Our goal here is a volume per atom of 12.75 Å³ for BaTiO3 (cubic perovskite), within 0.02 Å³. We vary the biaxial strain in the (001) plane and calculate each setting with rigid-ion Morse in LAMMPS. Here the calculations cover -1.2, 0, +1.2 and +2.4 % and no other settings.

We start at +2.4 % and get 13.11 Å³. Right now we are too high. Here the physics helps: stretching a crystal usually gives it more volume. That points us to 0 %, which gives 12.82 Å³.

The last step helps but doesn't reach the target, so we continue to -1.2 %. That gives 12.70 Å³. Between -1.2 % and 0 % there is no other setting, and the target of 12.75 Å³ lies between their results. Neither is within the tolerance, so we report the closer one, -1.2 %, with 12.70 Å³. Linear interpolation puts the target at about -0.7 %.

The table below lists every run from above, in the order we ran them.

```
strain (%)  volume per atom (Å³)
2.4                        13.11
0                          12.82
-1.2                       12.70
```